The aim is to establish, by PBE0@PBE calculations in GPAW, the thickness of a hydrogen-capped film with (110) faces at which the ionisation energy of SiGe (zinc blende) equals 5.256 eV to within 0.030 eV. Relaxed structures from PBE served as the starting point for these calculations. Only the settings 4, 9.9, 15.9 and 21.8 Å are available for calculation.

We began at 21.8 Å, which gives 5.144 eV. Because the first setting was at the edge of the range and its value was too low, the remaining settings all lie in one direction. 9.9 Å follows and returns 5.260 eV. That lies within tolerance, and no further runs are needed.